Controlling the mean nearest-neighbour distance of AuSn (NiAs type) with the pressure

For AuSn (NiAs type), we look for the pressure that brings the mean nearest-neighbour distance to 2.8582 Å, allowing a tolerance of 0.0010 Å. Each run is a PBE calculation in ABINIT. Only the following settings can be computed: 0, 0.5, 1, 1.5 and 2 GPa.

Our starting point is 1 GPa. There the result is 2.8631 Å. The result is too high. Physics helps with the next choice here: pressure usually brings the atoms closer together. Following this, we move to 2 GPa, which gives 2.8523 Å. A linear estimate from the last two runs points to about 1.45 GPa. The nearest setting we can use is 1.5 GPa, and it gives 2.8576 Å. That lies close enough to the target of 2.8582 Å, and the search is complete after three runs.